Which of 12 crystals that contain lanthanum has a formation energy of -2.5979 eV/atom, within 0.1000 eV/atom? The formation energy is calculated with vdW-DF-cx in SIESTA 5.4.2, one candidate at a time.

Previous calculations provide the volume per atom of each candidate. They are listed in the table below.

```
candidate,volume per atom (Å³)
LaIn3 (Cu3Au type),26.5
LaAl2BiO6 (P4_2/mcm),10.9
K3LaBr6 (Fm-3m),42.4
La2AlCu (P4/mmm),24.8
LaGaO3 (cubic perovskite),11.8
RbLaMgMoO6 (F-43m),12.5
La3YI4O4 (I4mm),25.1
Ba2LaRuO6 (R-3),15.6
La4Al12CuAgAu2 (I4mm),20.5
LaAlGe (I4_1md),23.2
LaSc3 (Fm-3m),26.3
LaYCl6 (P-6),24.6
```

For crystals that contain lanthanum, previous results suggest a simple guide: where the volume per atom is larger, the formation energy is mostly higher as well. The candidates are picked with this in mind. First calculated is La4Al12CuAgAu2, and the result is -0.5507 eV/atom. Because this is too high, we try LaAl2BiO6, which has a smaller volume per atom (10.9 Å³), and obtain -3.0328 eV/atom. A linear estimate through the last two results gives a volume per atom of about 12.6 Å³. Next is RbLaMgMoO6, with 12.5 Å³, the closest among the remaining candidates. The result is -2.8104 eV/atom. The value is too low. A larger volume per atom should help, so Ba2LaRuO6 (15.6 Å³) is next. Its result is -2.6715 eV/atom. The search ends with this crystal, after four runs.